Question: at which biaxial strain in the (0001) plane does the maximum zone-centre phonon frequency without LO shift of AlCuO2 (R-3m) reach 746.4 cm⁻¹, within 1.0 cm⁻¹? We answer this with PBE calculations in VASP. The list of possible settings is fixed: -2.4, -1.2, 0, +1.2 and +2.4 %. Runs at other settings are not possible.

The search begins at 0 %, with a result of 730.6 cm⁻¹. Too low so far. We do not yet know which way to move, so we test -1.2 %. This gives 738.1 cm⁻¹. The last two runs suggest, by a straight line, a setting of about -2.5 %. The closest we can use is -2.4 %. It gives 745.7 cm⁻¹. This matches 746.4 cm⁻¹ within the tolerance. No further runs are needed.